The task is to find the pressure at which the product of resistivity and mean free path of NbN (NiAs type) reaches 21.159 ×10⁻¹⁶ Ω m², within 0.070 ×10⁻¹⁶ Ω m². This is answered by calculations with PBE in VASP. The settings for which runs can be made are limited to 0, 5, 10, 15 and 20 GPa. Values between or beyond these cannot be calculated.

The initial calculation at 0 GPa yields 21.931 ×10⁻¹⁶ Ω m². The first run, at the extreme setting, gave a value that was too high, which leaves only one direction open. The run at 5 GPa comes next and yields 21.553 ×10⁻¹⁶ Ω m².

Drawing a straight line through the last two points puts the target near 10.2 GPa. The next run is therefore made at 10 GPa, the nearest available setting, and gives 21.201 ×10⁻¹⁶ Ω m². This is within the tolerance, and the search ends here.